PET-OMat-S calculations in UPET, one candidate at a time, are used to find which of 12 crystals of space group Amm2 has a Young's modulus of 347.6 GPa to within 20.0 GPa.

The table lists the volume per atom of each candidate, taken from earlier calculations.

```
candidate   volume per atom (Å³)
Zr2VRu3Si3                15.273
ScNbGe2                   18.218
Ta2WMoN4                  10.621
ZrHf2Cr3N6                10.609
Co5AuSn2                  14.002
In7Au4Bi                  25.664
Cd3CoSe2S2                25.750
TiW2CN2                   10.298
Cr3Pt2Re3                 14.079
Fe8Te6SeS                 22.135
HfTa3CN3                  11.175
Co5RuW2                   12.057
```

For crystals of space group Amm2, earlier results link volume per atom and Young's modulus: where the volume per atom is larger, the Young's modulus is mostly lower. This sets the order of the search.

Starting with Co5AuSn2: 116.2 GPa. The result is too low. Moving to a smaller volume per atom, TiW2CN2 at 10.298 Å³ gives 481.3 GPa. Drawing a straight line through the last two results gives about 11.654 Å³ for the volume per atom. Of those left, Co5RuW2 (12.057 Å³) is nearest: 347.0 GPa. That is within the tolerance around the target of 347.6 GPa, so this crystal is the answer. The search took three runs.